Among 8 lead-doped crystals, one with a substitution energy of 1.64 eV is wanted. Results within 0.20 eV count as a match. The substitution energy comes from PET-OMat-S+D3(BJ) calculations in UPET, done for one candidate after another. The table below lists the distance to the site's neighbours of each candidate. These values come from earlier calculations.

```
candidate    crystal structure                                                              defect  mean distance to neighbours (Å)
Al2InAs3                  P3m1  Pb-doped, −1% biaxial strain in the (0001) plane, cell of 24 atoms                           2.7293
Sb4Te3S3                     –                                   Pb-doped, sheet, cell of 20 atoms                           3.0570
Sr2GeS4                 P2_1/m                                          Pb-doped, cell of 28 atoms                           3.0069
Al3InAs4                 P-43m                                          Pb-doped, cell of 32 atoms                           2.7385
Al3In2Sb5                  R3m                                          Pb-doped, cell of 30 atoms                           2.9722
Al3GaB2N6                   Cm                                          Pb-doped, cell of 36 atoms                           2.1128
Al2GaB3P3N3              P-62m                                          Pb-doped, cell of 36 atoms                           2.0887
Sb2Te2Se                  R-3m                                          Pb-doped, cell of 35 atoms                           3.0947
```

The choice of candidate follows earlier results. For lead-doped crystals, the substitution energy mostly falls as the distance to the site's neighbours rises. For the first run, I chose Pb-doped Al3GaB2N6. Its calculated substitution energy is 6.94 eV. This is too high. The next choice is Pb-doped Al3In2Sb5, which has a larger distance to the site's neighbours of 2.9722 Å. Its result is 0.82 eV. A linear estimate from the last two results gives a distance to the site's neighbours of about 2.8571 Å. The closest remaining candidate is Pb-doped Al3InAs4, at 2.7385 Å. Its result is 1.66 eV. The result lies within the tolerance. This crystal is the answer, found after three runs.